We search for the biaxial strain in its plane at which the minimum direct gap of GeSnSe2 (single layer) reaches 2.141 eV within 0.020 eV, using GLLB-SC calculations in GPAW. Before computing these values, we optimize the structures with rev-vdW-DF2. The available settings are limited to 0, +1.2, +2.4 and +3.6 %.

At 0 %, the first calculation yields 1.853 eV. Because the first run already sits at the end of the available range and its result is too low, the search continues on the one remaining side with +2.4 %, which yields 2.149 eV. This value is within the tolerance, which ends the search.